**Which strain along [1-100] under uniaxial stress gives GaInAsN (P3m1) the volume per atom we want**

Here's the question. At what strain along [1-100] under uniaxial stress does the volume per atom of GaInAsN (P3m1) reach 18.79 Å³, within 0.01 Å³? We answer it with PBEsol calculations in VASP 6.6.1. We can't pick any setting we like. We can run at 0, +1.2, +2.4 and +3.6 %, and only there.

Let's begin at +3.6 %. We get 18.85 Å³. Our value is too high. Because stretching a crystal usually gives it more volume, the next step is +1.2 %. It gives 18.72 Å³.

Put a straight line through those two points. The target sits at roughly +2.5 %. We run +2.4 %, the nearest setting, and get 18.79 Å³. Close enough to 18.79 Å³. We can stop.

Let's put all the runs in one table, first to last.

| strain (%) | volume per atom (Å³) |
|---|---|
| 3.6 | 18.85 |
| 1.2 | 18.72 |
| 2.4 | 18.79 |